The biaxial strain in the (0001) plane at which the strain normal to the plane of Mg5Hg3SeS7 (P3m1) reaches -0.87 %, within 0.20 %, was determined from SevenNet-l3i5 calculations performed with SevenNet. The search is limited to the values -2, -1, +1 and +2 %, at which calculations can be performed.

At +2 %, a value of -1.80 % was obtained. The value obtained so far was too low. Since a crystal that is stretched in a plane usually gets thinner across it, the search moved to -1 %, which gave 0.88 %. Linear estimation from the last two runs gives approximately +1.0 %. The calculation was therefore performed at +1 %, the nearest setting available, and gave -0.89 %. Agreement within the tolerance was thereby reached after three runs, and the search was ended.